The target is a density of states near the Fermi level of 1.418 states/eV per atom for Nb (bcc), within 0.006 states/eV per atom, and the setting to be found is the pressure. All runs use PBE in GPAW. The available settings are limited to 0, 4, 8 and 16 GPa, and no runs are possible between or beyond them.

Starting at 0 GPa, the calculation gives 1.547 states/eV per atom.

The starting setting sat at the edge of what is available, and the value it produced is too high. That leaves only settings on one side. Running 8 GPa next gives 1.479 states/eV per atom.

The straight line through the last two points crosses the target at about 15.2 GPa. Running at 16 GPa, the closest available setting, gives 1.421 states/eV per atom.

That is within the accepted range of the target, so the search finishes here.